The aim here is to find the biaxial strain in the (001) plane at which ZnS (zinc blende) has a phonon-limited electron mobility at 300 K normal to the strained plane of 449 cm²/(V s), to within 2 cm²/(V s), using PBEsol in Quantum ESPRESSO 7.5. The mobility also draws on other calculations: HSE06 bands from VASP, and GGA electron–phonon couplings from Quantum ESPRESSO. Runs can be carried out at 0, +0.8, +1.6 and +2.4 % but not in between or beyond these settings.

At 0 %, the starting point, the result is 460 cm²/(V s). With the first run already at an end of the range and its value too high, there was just one direction left to go. Moving that way to +1.6 % gave 444 cm²/(V s). A linear estimate through the two most recent results points to about +1.10 %. At +0.8 %, the nearest setting available, we get 452 cm²/(V s). The target of 449 cm²/(V s) falls in the gap between two neighbouring settings, +0.8 % and +1.6 %. Since neither result is within the tolerance, there is no setting to report. The best available is +0.8 %, which gives 452 cm²/(V s), and a linear estimate between the two places the target at about +1.10 %.